At which pressure does the lattice parameter a of LiAgSi2B2 (P-3m1) reach 3.404 Å, within 0.002 Å? I answer this question with PBE calculations in GPAW 26.7.0. For this question, I am limited to 0, 1.5, 3, 4.5 and 6 GPa.

I begin at 0 GPa, which gives 3.436 Å. My result is too high at this point. Since pressure usually shortens the lattice parameters, the next setting should be 1.5 GPa. It gives 3.424 Å.

Fitting a straight line through the two latest runs, I estimate 4.0 GPa. At 4.5 GPa, the closest setting available, the value is 3.403 Å. That is close enough to the target of 3.404 Å, and I stop after three runs.

For reference, here are all the runs from this section, in the order I carried them out.

```
pressure (GPa)  a (Å)
0               3.436
1.5             3.424
4.5             3.403
```